Among 9 films with (010) faces, one with an ionisation energy of 6.7 eV (tolerance 0.1 eV) is sought. Candidates are calculated one by one using HSE06@PBE in GPAW 26.7.0. The geometries were taken from a previous relaxation with PBE.

For each candidate, the band gap from earlier calculations is as follows.

```
candidate        crystal structure    film  band gap (eV)
AlGa3As2P2(010)                 Cm   6.0 Å          1.028
Al2Ga2AsP3(010)                 Cm   9.8 Å          2.243
K2NaAlAs2(010)                Ibam   7.6 Å          1.166
ZnSiN2(010)                 Pna2_1  15.8 Å          3.935
YInB2N4(010)                    Cm   4.3 Å          1.698
TeO2(010)               P2_12_12_1  10.2 Å          4.138
TaNbO5(010)                 P2_1/m   9.6 Å          4.080
Ag2GeS3(010)                Cmc2_1  10.6 Å          2.002
AlGa5As6(010)                   Cm  18.3 Å          1.424
```

The choice of candidates follows a trend seen earlier for films with (010) faces. Where the band gap is larger, the ionisation energy is mostly higher as well. Starting with K2NaAlAs2(010), the calculated ionisation energy is 2.3 eV. This is too low, so a crystal with a larger band gap is next: TeO2(010), with 4.138 eV. It gives 6.7 eV. The value agrees with 6.7 eV within tolerance, which identifies this crystal as the one being searched for.